### The mean nearest-neighbour distance of crystals of space group C2/m: a search for a target value

The task is to find, among 14 crystals of space group C2/m, one whose mean nearest-neighbour distance equals 2.17 Å within 0.03 Å. Calculations with PBE in the unnamed code are done one candidate at a time. We already know the mean atomic mass of all candidates. It is listed below.

```
candidate     mean atomic mass (u)
CaMg2AsN                     35.52
LuZrPt4                     174.42
ZrHfO4                       55.62
Nb3Cr2N5                     45.27
RbLuAg8Sb4                  115.03
Sc4AlGaN6                    30.05
Na2LiBi3S6                   72.68
NaLuAg8Sb4                  110.57
HfTa5N6                      97.27
AlInO3                       37.96
Sc2Ge3Te3Se3                 84.32
ZnCd3O4                      58.33
Co4IrSi10                    47.25
KLuAg8Sb4                   111.72
```

For crystals of space group C2/m, earlier results indicate that the mean atomic mass and the mean nearest-neighbour distance tend to rise together. This informs which candidate to try.

1. We begin with NaLuAg8Sb4. The result is 2.90 Å.
2. The result lies above the target. We therefore turn to a crystal with a lower mean atomic mass: Sc4AlGaN6, at 30.05 u. Its value is 2.18 Å.

The search is complete after two runs. This is the crystal sought.